Target density of TiSn3Se2S6 (C2) and the corresponding biaxial strain in the (100) plane

A density of 4.314 g/cm³, within 0.007 g/cm³, was sought for TiSn3Se2S6 (C2) by varying the biaxial strain in the (100) plane. All runs were performed with PET-OMat-S in UPET 0.3.1. No settings other than -1.6, -0.8, 0, +0.8 and +1.6 % can be used in the calculations.

The calculation at 0 %, the first of the series, gave 4.294 g/cm³.

The result up to this point was too low. This, together with the fact that stretching a crystal usually lowers its density, led to -1.6 % being calculated next, and 4.369 g/cm³ was obtained.

A linear estimate from the last two runs places the target near -0.43 %. The run was made at -0.8 %, the closest setting available, and gave 4.331 g/cm³.

The search was concluded without success. Neighbouring settings -0.8 % and 0 % give results on either side of 4.314 g/cm³, but outside the tolerance. A linear estimate puts the target at roughly -0.43 %, while the best available result is 4.331 g/cm³, for -0.8 %.

The runs described above are listed in the following table in the order in which they were performed.

| strain (%) | density (g/cm³) |
|---|---|
| 0 | 4.294 |
| -1.6 | 4.369 |
| -0.8 | 4.331 |